The mean nearest-neighbour distance of SiGeSn2 (R3m) should come to 2.5783 Å, within 0.0005 Å. The question is which strain along [0001] under uniaxial stress achieves this. Runs with GFN1-xTB in tblite 0.8.0 are used to find out. Only -3, -2, -1 and 0 % can be used. Other settings are not available for runs.

The first run is at 0 %. It gives 2.5818 Å. So far the result is too high. Since stretching a crystal usually moves its atoms apart, the search moves to -2 %. That run gives 2.5746 Å. The last two runs suggest, on a straight line, a setting of about -1.0 %. The nearest available one is -1 %. At -1 %, the value is 2.5780 Å. With 2.5780 Å at -1 %, the target of 2.5783 Å is reached. That took three runs.